Which of 13 crystals of three elements has a maximum instantaneous d-shell moment of 4.8 μB, to within 0.1 μB? Each candidate is calculated in turn with PBEsol+DMFT in w2dynamics. All structures used here had previously been relaxed with HSE06. The DMFT results are for the paramagnetic state at 600 K. Earlier calculations give the following maximum lasting d-shell moment for the candidates:

| candidate | structure | max. lasting moment of a d shell (μB) |
|---|---|---|
| CoAs2O6 | P-31m | 2.896 |
| NbAlO4 | C2/m | 0.000 |
| ZrCoO3 | R-3 | 2.880 |
| La2NiS4 | I4/mmm | 0.536 |
| LiVO3 | R-3 | 0.020 |
| MgTiO3 | R-3 | 0.000 |
| LiNbO3 | R3c | 0.000 |
| SrNiO3 | P6_3mc | 0.004 |
| ZrNiO3 | R-3 | 1.882 |
| MnWO4 | P2/c | 4.815 |
| TiPtGe | half-Heusler | 0.028 |
| TiNiGe | half-Heusler | 0.020 |
| NbCoGe | half-Heusler | 0.045 |

For crystals of three elements, previous results suggest that the maximum instantaneous d-shell moment is mostly larger when the maximum lasting d-shell moment is larger, and the candidates are chosen with this in mind. ZrNiO3 is tried first and gives 1.9 μB. Too low, so MnWO4 is chosen next for its larger maximum lasting d-shell moment of 4.815 μB. Its result is 4.8 μB. This is the crystal that matches 4.8 μB, so the search finishes here.